### Searching among crystals of two elements for a target effective electron mass

Which of 10 crystals of two elements has an effective electron mass of 0.57 mₑ, to within 0.03 mₑ? To answer this, the effective electron mass is calculated with PBEsol+D3(BJ) in GPAW for one candidate at a time.

Previous calculations supply the following values of the band gap for the candidates.

| candidate | structure | band gap (eV) |
|---|---|---|
| HgF2 | fluorite | 0.944 |
| NaF | rock salt | 6.412 |
| Al2Se3 | R3 | 1.290 |
| SrF2 | fluorite | 6.982 |
| ZnTe | zinc blende | 1.444 |
| LiF | rock salt | 9.085 |
| Mg3P2 | P-3m1 | 1.049 |
| GaN | wurtzite | 1.840 |
| LiO | P6_3/mmc | 2.260 |
| AlP | zinc blende | 1.406 |

The choice is guided by a trend in earlier results for crystals of two elements: those with a larger band gap mostly show a larger effective electron mass.

1. The search begins with Al2Se3, whose effective electron mass is calculated to be 0.18 mₑ.
2. Being too low, this value points to a crystal with a larger band gap. NaF, with 6.412 eV, is calculated next and gives 0.55 mₑ.

This crystal thus satisfies the criterion, and the search ends here.